**TiRuO4 (Cmmm): strain normal to the plane against biaxial strain in the (100) plane**

Runs in the unnamed code with PBE are used to find the biaxial strain in the (100) plane at which the strain normal to the plane of TiRuO4 (Cmmm) comes to 1.08 %, to within 0.10 %. The choice is restricted to -3, -1.5, +1.5 and +3 %.

The first run, at -1.5 %, gives 0.51 %.

So far the result is too low. It is known that a crystal that is stretched in a plane usually gets thinner across it. The search therefore moves to -3 %, which gives 1.03 %.

That is within the tolerance, so the search ends here.